### Searching among crystals of two elements for a given transverse speed of sound

Calculations with CHGNet 0.3.0, carried out in the chgnet package for one candidate after another, are used to find which of 9 crystals of two elements has a transverse speed of sound of 1.61 km/s within 0.05 km/s.

Values of the mean nearest-neighbour distance, known from earlier calculations, are available for all candidates and are gathered below.

| candidate | mean nearest-neighbour distance (Å) |
|---|---|
| Na3P (P6_3/mmc) | 2.883 |
| TiW2 (Fmmm) | 2.730 |
| Ni3Si (Cu3Au type) | 2.472 |
| GaSb (wurtzite) | 2.687 |
| Gd2O3 (P-3m1) | 2.332 |
| AlSb (wurtzite) | 2.690 |
| WP (WC type) | 2.461 |
| Ga2O3 (R-3c) | 1.951 |
| HfCo (CsCl type) | 2.737 |

Previous results for crystals of two elements indicate that a larger mean nearest-neighbour distance mostly comes with a lower transverse speed of sound. Candidates are chosen with this in mind.

Calculated first, GaSb has a transverse speed of sound of 1.12 km/s.

Since the value falls short of the target, the search moves to WP, whose mean nearest-neighbour distance of 2.461 Å is smaller. Its result is 1.64 km/s.

This crystal is the one sought, and the search ends after two runs.